Which pressure gives TiTa2NbO8 (Immm) a density of 7.572 g/cm³, within 0.010 g/cm³? We find out by calculation with MACE-MPA-0 in MACE. Runs are available only at 0, 2, 4 and 6 GPa.

The first run, at 0 GPa, gives 7.414 g/cm³. So far the value is too low. We know that pressure raises the density. The search therefore moves to 4 GPa. The result is 7.545 g/cm³. Right direction, not yet far enough. The run at 6 GPa yields 7.606 g/cm³. 4 GPa and 6 GPa are neighbouring settings. The target of 7.572 g/cm³ lies between their results. Neither result is within the tolerance. The closest run is 4 GPa, at 7.545 g/cm³. A straight line between the two results reaches the target at about 4.9 GPa.

The table lists every run described above, in the order in which it was made.

| pressure (GPa) | density (g/cm³) |
|---|---|
| 0 | 7.414 |
| 4 | 7.545 |
| 6 | 7.606 |